## Search for a target minimum direct gap among crystals of space group I-4m2

Among 12 crystals of space group I-4m2, I want the one whose minimum direct gap comes to 1.489 eV within 0.080 eV. The minimum direct gap is calculated with PBEsol in VASP 6.6.1, candidate by candidate. Table of formation energy for the candidates, taken from earlier calculations:

```
candidate,formation energy (eV/atom)
KLiHgTe2,-0.733
Lu2H2C,-0.165
SnSiO4,-2.082
Sc2AlInN4,-1.214
BaLiGaP2,-0.813
AlGa2Sb2P,-0.144
Si4GeSn,0.085
Al2In2BN5,-0.561
Si2Sn,0.138
Al3Ga4SbAs6,-0.303
MgZn4Te5,-0.475
ScAl2N3,-1.494
```

In earlier results for crystals of space group I-4m2, formation energies and minimum direct gaps mostly move in opposite directions, a higher formation energy with a smaller minimum direct gap. That guides which candidate I try. Run 1 is Al3Ga4SbAs6, giving 0.671 eV. Below target, so I go to BaLiGaP2, with a lower formation energy of -0.813 eV/atom, and get 0.402 eV. BaLiGaP2 does not follow the guide: its result is further off. So formation energy is not the only thing that matters, and I continue. Since the value is too low, I pick ScAl2N3, whose formation energy is lower at -1.494 eV/atom. Result: 2.363 eV. Linear estimate: a formation energy of about -1.190 eV/atom. Among the remaining crystals Sc2AlInN4 comes closest at -1.214 eV/atom. It gives 1.498 eV. It matches 1.489 eV within the tolerance, so this is the crystal I wanted.